The aim is to find, among 10 crystals that contain indium, a crystal whose band gap is 1.014 eV to within 0.050 eV. Candidates were calculated one after another using optB88-vdW in CP2K. Structural relaxation was carried out beforehand with r2SCAN, and the resulting structures were used without further change. The mean atomic mass is available for all candidates and is tabulated here.

```
candidate     structure  mean atomic mass (u)
Ga3InP4           I-42m                    56
Cs2InAgCl6        Fm-3m                    70
InAg               C2/m                   111
GaIn4Sb5          I-4m2                   114
Sc5InN6            C2/m                    35
Rb2KInF6          Fm-3m                    44
GaIn5N6            P31m                    61
YGaIn4N6             Cm                    58
AlGaIn2As2N2         Pc                    63
Al2GaIn5Se8          C2                    83
```

In earlier results for crystals that contain indium, crystals with a higher mean atomic mass have mostly shown a smaller band gap. This observation is used to choose among the candidates. The value obtained for InAg, the starting candidate, is 0.000 eV. As the result falls short of the target, the search moves to a lower mean atomic mass. The next candidate, Al2GaIn5Se8 (83 u), yields 0.000 eV. The next candidate is Cs2InAgCl6, selected for its lower mean atomic mass of 70 u, since the previous value was too low. Its result is 1.020 eV. This is the crystal that was looked for, and the search concludes after three runs.